## Dependence of the volume per atom of AlGaInN3 (P3m1) on the pressure and choice of a working point

We look for the pressure that brings the volume per atom of AlGaInN3 (P3m1) to 12.51 Å³ within 0.02 Å³, calculating with PBE in VASP. Calculations are available only at the following settings: 0, 1.5, 3 and 6 GPa.

The first run, at 0 GPa, gives 12.76 Å³. Because pressure lowers the volume per atom, a result that is too high tells us which side to search next. The protocol takes 1.5 GPa and obtains 12.64 Å³. Assuming a straight-line dependence through the last two runs, the target would be met at about 3.1 GPa. At 3 GPa, the nearest available setting, the result is 12.52 Å³. With this the target of 12.51 Å³ is met within the tolerance, and the search is complete.